Target: a volume per atom of 23.3 Å³ for HgSe (rock salt), within 0.1 Å³. Variable: pressure. Method: r2SCAN in VASP. For this search, runs are limited to 0, 1.5, 3, 4.5 and 6 GPa.

Starting point: 0 GPa, with a result of 23.8 Å³. So far the result is too high. It is known that pressure lowers the volume per atom. The next setting is therefore 3 GPa, and it yields 22.8 Å³. The last two runs define a straight line that meets the target at about 1.5 GPa. At 1.5 GPa, the nearest setting available, the result is 23.3 Å³. With this result inside the tolerance of the target, the search is complete.

The table that follows summarizes every run, in the order in which it was made.

```
pressure (GPa),volume per atom (Å³)
0,23.8
3,22.8
1.5,23.3
```